Adjusting pressure to set the density of BaMgBiCl (P4/nmm)

The question is at which pressure the density of BaMgBiCl (P4/nmm) equals 4.830 g/cm³, to within 0.010 g/cm³. It is answered by MACE-MPA-0 calculations carried out in MACE 0.3.16. Runs are available only at the following settings: 0, 0.5, 1 and 1.5 GPa.

Run 1, at 1 GPa: 4.734 g/cm³. The current result is too low. It is known that pressure raises the density. Accordingly, 1.5 GPa is chosen next. Result: 4.826 g/cm³. This is within the tolerance, and the search ends.